# Matching a desired formation energy within a set of crystals of space group R32

In this example we ask which of 11 crystals of space group R32 has a formation energy of -1.25 eV/atom, within 0.10 eV/atom. The formation energy is calculated for one candidate at a time, using PBEsol in the unnamed plane-wave code.

The table below gives the mean atomic mass of each candidate, which is known in advance.

| candidate | mean atomic mass (u) |
|---|---|
| W3P2C | 104.2 |
| KLiTa2O6 | 50.4 |
| GaInTe3 | 113.5 |
| Mg2CdCu3O6 | 37.3 |
| VMo2N3 | 47.5 |
| GaInSe3 | 84.3 |
| CdSnO3 | 55.8 |
| SrSc2HfO6 | 45.2 |
| GaInS3 | 56.1 |
| BaAl2B2O7 | 27.1 |
| Ti3W3Sb2 | 117.3 |

For crystals of space group R32, earlier results suggest a simple rule: where the mean atomic mass is higher, the formation energy is mostly higher as well. We let this rule guide the search.

A first calculation is made for W3P2C. The result is -0.22 eV/atom. The result exceeds the target. Following the rule of thumb, we move to a lower mean atomic mass and calculate GaInSe3, whose mean atomic mass is 84.3 u. The result is -0.43 eV/atom. Because this is too high, the next run is for GaInS3, a crystal with a lower mean atomic mass (56.1 u). It yields -0.57 eV/atom. The result lies above the target. We therefore turn to Mg2CdCu3O6, which has a lower mean atomic mass of 37.3 u, and obtain -1.27 eV/atom. This is the crystal we were looking for, and the search ends here after four runs.